**Dependence of the transverse strain of Ba2ScTaO6 (Pmm2) on strain along [100] under uniaxial stress**

At what strain along [100] under uniaxial stress does the transverse strain of Ba2ScTaO6 (Pmm2) reach -0.40 % within 0.08 %? Runs with PBE in GPAW 26.7.0 settle this. Calculations are available only at -3, -1.5, +1.5 and +3 %, so the answer must be chosen from these settings.

The search begins at +3 % with a value of -0.75 %.

The value so far is too low. Since a crystal that is stretched in one direction usually shrinks across it, the next run uses +1.5 %, which gives -0.39 %.

This meets the target of -0.40 % within the tolerance, and no further runs are needed.